Question: at which biaxial strain in the (001) plane does the volume per atom of ZnS (zinc blende) reach 19.90 Å³, within 0.02 Å³? Calculations with Stillinger-Weber in LAMMPS 22 Jul 2025 answer it. The set of possible settings is fixed. It consists of -1, 0, +1 and +2 %.

A first calculation at 0 % yields 19.75 Å³. Because stretching a crystal usually gives it more volume and the current value is too low, the next setting to try is +2 %. This yields 20.04 Å³. By a linear estimate the target lies near +1.0 %. The nearest setting available is +1 %. Result: 19.90 Å³. The target was 19.90 Å³. This result is within the tolerance, so the search ends.

The table lists all runs described above, in the order they were made.

```
strain (%)  volume per atom (Å³)
0                          19.75
2                          20.04
1                          19.90
```